Tuning the in-plane stress of K2SnBr6 (Fm-3m) through the biaxial strain in the (001) plane

The question was at which biaxial strain in the (001) plane the in-plane stress of K2SnBr6 (Fm-3m) reached 0.093 GPa, within 0.020 GPa. We answered it with SevenNet-0 calculations in SevenNet 0.13.0. Runs were possible only at -1.6, -0.8, +0.8 and +1.6 %.

The first run was at -0.8 %. It gave -0.106 GPa. So far the result was too low. It is known that more stretching needs more tensile stress. That pointed to +1.6 % as the next setting. The run gave 0.168 GPa. Fitting a straight line to the last two points gave about +0.94 %. At +0.8 %, the nearest available setting, the value was 0.086 GPa. The target was 0.093 GPa, and this result fell within the tolerance. The search ended.

All runs described above are collected here, in the order in which they were done.

```
strain (%),in-plane stress (GPa)
-0.8,-0.106
1.6,0.168
0.8,0.086
```